Which of 11 crystals of space group I-42m has a maximum zone-centre phonon frequency without LO shift of 784 cm⁻¹, within 20 cm⁻¹? Candidates are calculated one after another with r2SCAN in the unnamed plane-wave code.

The mean atomic mass, already known for each candidate, is listed below.

```
candidate	mean atomic mass (u)
MgAg2SnS4	61
Zr2HfTiSe8	87
Zn2GaAgSe4	78
Al4SbAsP2	46
SrHfAl2O6	42
TlAgHg2Te4	153
NaMg2AlTe4	76
GaAgHg2Te4	136
SrZrAl2O6	33
AlAgHg2Te4	131
InAgHg2Te4	142
```

In choosing among the candidates, use is made of the observation that, for crystals of space group I-42m, a higher mean atomic mass mostly goes with a lower maximum zone-centre phonon frequency without LO shift. The first candidate is NaMg2AlTe4, with a maximum zone-centre phonon frequency without LO shift of 309 cm⁻¹. Too low. A lower mean atomic mass is chosen next, that of SrZrAl2O6 (33 u), which yields 769 cm⁻¹. With two runs made in total, this crystal is identified as the one sought.